The question is which thickness of a film with (10-10) faces gives CdO (wurtzite) a minimum direct gap of 0.607 eV, allowing a deviation of 0.020 eV. I answer it with the unnamed code, at the r2SCAN level. I can only run calculations at the following settings: 6.3, 9.4, 12.6 and 15.7 Å.

The first run, at 6.3 Å, gives 0.905 eV. I began at an extreme setting, and the value came out too high. That leaves the settings on a single side, and of these I take 12.6 Å next. The result is 0.492 eV. I choose 9.4 Å next, a setting between 6.3 Å and 12.6 Å, whose results enclose the target. It yields 0.616 eV. With this value inside the tolerance, the search is complete after three runs.